We want to find the share of Ge replaced by Si at which PdWGe (P-62m) has a formation energy of -0.06 eV/atom, give or take 0.01 eV/atom. To do so, we run calculations with PBEsol in GPAW. Only the following settings can be computed: 0, 33.3, 66.7 and 100 %.

At 100 %, the starting point, the result is -0.23 eV/atom.

The first run already used a setting at one end of the available range, and its result came out too low. That leaves only settings on one side to try, so the next run uses 33.3 %. It gives -0.06 eV/atom.

That result lies within the tolerance, and the search ends here, after two runs.